Finding a crystal with a chosen formation energy among crystals that contain molybdenum

Which of 8 crystals that contain molybdenum has a formation energy of −1.06 eV/atom, within 0.04 eV/atom? We calculate the formation energy with PBEsol+SOC in VASP, one candidate after another. The mean atomic mass of each candidate is already known and appears in the following table.

```
candidate        mean atomic mass (u)
ZrMoN2 (P-3m1)                     54
TiMo3 (Fm-3m)                      84
NbMo3 (Fm-3m)                      95
TiMoN2 (P-3m1)                     43
VMo3 (Fm-3m)                       85
HfMoN2 (P-3m1)                     76
VMo (CsCl type)                    73
TaMo3 (Fm-3m)                     117
```

Earlier results establish a rule that holds for crystals that contain molybdenum: the mean atomic mass and the formation energy mostly rise together. This rule steers the search.

1. The search starts at VMo, whose formation energy is −0.12 eV/atom.
2. Since the result is too high, the next candidate has a lower mean atomic mass. We choose TiMoN2 (43 u) and obtain −1.20 eV/atom.
3. A linear estimate from the last two results places the target near a mean atomic mass of 47 u. The nearest remaining candidate is ZrMoN2 (54 u), which yields −1.05 eV/atom.

The value lies within the tolerance, so this is the crystal in question and no further candidates need checking.